The transverse strain of MnNi3 (Cu3Au type) is to be brought to 0.20 %, within 0.04 %, by choice of the strain along [111] under uniaxial stress. Runs at several settings are calculated with PBE in VASP. Runs may be carried out at -2, -1, +1 and +2 %, and at no other settings.

The first run is made at +1 %, and −0.19 % is obtained. Because a crystal that is stretched in one direction usually shrinks across it, a value that is too low indicates on which side the next setting should lie. The setting −2 % was taken and yielded 0.43 %. The last two runs are joined by a straight line, which meets the target at about −0.9 %. The nearest setting, −1 %, gives 0.20 %. With this, the target of 0.20 % is met within the tolerance, and the search is ended.